Locating the share of As replaced by P at which ZnAlAsS (R3m) reached the desired mean nearest-neighbour distance

Calculations with PBEsol in GPAW 26.7.0 were made to find at which share of As replaced by P the mean nearest-neighbour distance of ZnAlAsS (R3m) would come to 2.328 Å, with a tolerance of 0.002 Å. Only the settings 0, 33.3, 66.7 and 100 % were open to calculation.

A first run was made at 33.3 %. It gave 2.343 Å. The value was too high. Since one run alone did not indicate the direction, a second one followed at 0 %, giving 2.358 Å. By a linear estimate through the last two points, the target lay at about 67 %. At 66.7 %, the nearest setting that could be used, the result was 2.329 Å. This lay within the tolerance of the target, and the search ended there after three runs.